Of 13 crystals of three elements, I want the one whose band gap is 5.546 eV, within 0.200 eV. Calculations with HSE06 in PySCF 2.15.1 are done for one candidate at a time. All structures had first been relaxed using PBEsol. The following table gives the known mean atomic mass for every candidate.

```
candidate                   mean atomic mass (u)
B4SbAs3 (P-43m)                             48.7
Cu4SO (P-43m)                               50.4
CdSnP2 (I-42d)                              73.3
SrTiO3 (R3m)                                36.7
Zn4TeS3 (P3m1)                              60.7
Tl3SbO3 (R3m)                              111.8
Hg4TeS3 (P-43m)                            128.3
BNO4 (I-4)                                  14.8
H4BrN (P-43m)                               16.3
Cd4Se3S (P-4m2)                             89.8
Pb3Se2S (P-3m1)                            135.3
Al3AsP2 (I-4m2)                             36.3
CsCdCl3 (cubic perovskite)                  70.3
```

Among crystals of three elements, the mean atomic mass and the band gap have mostly moved in opposite directions in earlier results: where the mean atomic mass is higher, the band gap is usually smaller. The search uses this as a guide.

1. The calculation for B4SbAs3, the first candidate, gives 1.690 eV.
2. The result is below the target. I turn to a crystal with a lower mean atomic mass, BNO4 (14.8 u), which gives 8.815 eV.
3. The last two results, on a straight line, call for a mean atomic mass near 30.4 u. Al3AsP2 comes closest with 36.3 u and gives 2.227 eV.
4. A straight line through the last two results puts the target at a mean atomic mass of about 25.5 u. Of those left, H4BrN comes nearest (16.3 u). It gives 5.466 eV.

So this is the crystal that fits the target of 5.546 eV. The search ends after four runs.